Searching among crystals of space group Fm-3m for a prescribed minimum direct gap

Among 8 crystals of space group Fm-3m, we look for one whose minimum direct gap comes to 1.4 eV within 0.1 eV, calculating the minimum direct gap with rSCAN in GPAW for one candidate after another.

Earlier calculations provide the volume per atom for every candidate, as collected below.

```
candidate  volume per atom (Å³)
TiSnBr6                    40.0
Li3P                       13.1
Li3Sb                      17.7
Ba2MgWO6                   13.4
Li3As                      14.4
Cs2TeBr6                   37.4
Ba2MgTeO6                  13.4
Na2TeBr6                   33.3
```

Earlier results for crystals of space group Fm-3m show that those with a larger volume per atom mostly have a smaller minimum direct gap. This guides the choice among the candidates.

A first calculation, for Li3Sb, gives 2.9 eV. This is too high, so a crystal with a larger volume per atom comes next: TiSnBr6, whose volume per atom is 40.0 Å³. It gives 1.5 eV. This is the crystal that was sought, and the search ends here.